**Searching among crystals of three elements for a given minimum direct gap**

This section seeks, among 14 crystals of three elements, a crystal whose minimum direct gap equals 1.93 eV to within 0.06 eV, with each candidate calculated in turn using PBE+rVV10L as implemented in VASP. Structural relaxation had been performed earlier with rVV10, and the resulting crystal structures were used as they were. For all candidates the mean atomic mass is known in advance, as the following table shows.

```
candidate  structure  mean atomic mass (u)
Ge2SeS        Pmc2_1                  64.1
Hf3TiS8        P-3m1                  70.0
Ge3Sn5O8          Cm                  58.7
GeSnS2        Pmc2_1                  63.9
MgSnO2          P4mm                  43.8
SnPbO2        Cmc2_1                  89.5
ZnSn3O4         P4mm                  60.7
CdSnO2          P4mm                  65.8
Cd3Sn5O8          Cm                  66.2
PbSeO3        P2_1/m                  66.8
Mo2Te3Se        P3m1                 108.9
GeSnO2          P4mm                  55.8
ZnSnO2          P4mm                  54.0
GeSnSe2       Pmc2_1                  87.3
```

Earlier results for crystals of three elements show that those with a higher mean atomic mass mostly have a smaller minimum direct gap, and this trend guides the choice of candidates. The first crystal calculated is Hf3TiS8, which gives 0.43 eV. The result is too low, so a candidate with a lower mean atomic mass is needed, and MgSnO2, at 43.8 u, gives 1.94 eV. The search therefore ends with this crystal, which matches the target of 1.93 eV after two runs.